**Identification of a crystal with a given electron affinity among films with (111) faces**

The target is an electron affinity of 1.57 eV, with a tolerance of 0.10 eV, and the candidates are 8 films with (111) faces. Their electron affinity is calculated individually with LDA in Quantum ESPRESSO. Earlier calculations provide the mean nearest-neighbour distance for all candidates. These values are collected below.

| candidate | crystal structure | film | mean nearest-neighbour distance (Å) |
|---|---|---|---|
| PbF2(111) | fluorite | 17.0 Å | 2.454 |
| Ag6SeO2(111) | – | 8 Å, Se at the surface | 2.093 |
| Cu2O(111) | Pn-3m | 9.7 Å | 1.806 |
| CaF2(111) | fluorite | 9.2 Å | 2.294 |
| Ag6SO2(111) | – | 8 Å, S at the surface | 2.069 |
| Ag2O(111) | – | 8 Å, O at the surface | 2.021 |
| K2Se(111) | antifluorite | 8.6 Å | 3.215 |
| Cs2TeCl6(111) | Fm-3m | 17.4 Å | 2.757 |

Within films with (111) faces, those with a larger mean nearest-neighbour distance have in earlier results mostly shown a smaller electron affinity. The next candidate is chosen with this in mind.

The first candidate is Cu2O(111), whose electron affinity comes out as 4.50 eV. The value lies above the target. Choosing a larger mean nearest-neighbour distance, the next candidate is Cs2TeCl6(111) at 2.757 Å, giving 3.86 eV. Being above the target, the result points to a crystal with a larger mean nearest-neighbour distance. For K2Se(111), with 3.215 Å, the calculation gives 1.58 eV. This is the crystal that was looked for, and the search stops here.